The task is to find which of 12 crystals of four elements has a minimum direct gap of 2.5 eV, to within 0.3 eV. Calculations with G0W0@PBE in VASP 6.6.1 give the minimum direct gap of one candidate at a time. Before these calculations, the crystal structures had been relaxed with PBEsol.

Each candidate's mean atomic mass is known in advance, as the following table shows.

| candidate | structure | mean atomic mass (u) |
|---|---|---|
| Sr2TiBr2N2 | I4/mmm | 58.7 |
| BaTi2PbO6 | Fm-3m | 53.6 |
| MgZnTe2O8 | P2 | 39.4 |
| Li2InRhO4 | P-3m1 | 37.0 |
| CdSiCS | P3m1 | 46.1 |
| KNa2AgO2 | I4mm | 37.5 |
| RbTiCuN2 | P-4m2 | 45.0 |
| LaScSi2O7 | C2 | 32.0 |
| ScAlGa2N4 | Pm | 33.4 |
| KCNO | R3m | 20.3 |
| Al4SbAsP2 | Cm | 45.8 |
| LaScPbO4 | I4mm | 65.0 |

Earlier results for crystals of four elements show that those with a higher mean atomic mass mostly have a smaller minimum direct gap, and this guides the choice of the next candidate.

For the first candidate, Al4SbAsP2, the calculation gives 1.6 eV. The result falls short of the target. We turn to a crystal with a lower mean atomic mass, MgZnTe2O8 with 39.4 u, and obtain 3.2 eV. The linear estimate from the two latest results points to a mean atomic mass near 42.2 u. The closest remaining candidate is RbTiCuN2, at 45.0 u, which yields 1.7 eV. The search finds no crystal that meets the target. Its rule and the data collected so far limit the mean atomic mass of the wanted crystal to the range from 39.4 u to 45.0 u, but the list of untried candidates contains none in that range. MgZnTe2O8 gives the nearest value, 3.2 eV.